**Pressure required for a target density in Ti6GaPb (P-6m2)**

Goal: a density of 7.15 g/cm³ for Ti6GaPb (P-6m2), within 0.02 g/cm³, set by pressure. All runs are PET-MAD-S 1.6 calculations in UPET 0.3.1. Only the following settings are available for runs: 0, 2, 4 and 8 GPa.

A first calculation at 0 GPa yields 6.68 g/cm³. Pressure raises the density. As the value is too low, 2 GPa is the next setting to try. It gives 6.79 g/cm³. A linear estimate from the last two runs puts the target at about 8.5 GPa. The run at 8 GPa, the closest setting, gives 7.14 g/cm³. The target is met within the tolerance, which ends the search.